For Si3Ge (R3m), the biaxial strain in the (0001) plane giving a strain normal to the plane of −0.345 %, with a tolerance of 0.080 %, was searched for. The calculations were carried out at the PBE level using the unnamed code. Only the settings -2, -1, +1 and +2 % can be used for the runs.

The search was started at −2 %. The result was 0.815 %. So far the result is too high. It is known that a crystal that is stretched in a plane usually gets thinner across it. Accordingly, +1 % is chosen as the next setting, and −0.374 % is obtained. The target of −0.345 % is thus met within the tolerance, and the search is ended after two runs. An exact value of −0.345 % would, by interpolation between the runs, correspond to about +0.93 %.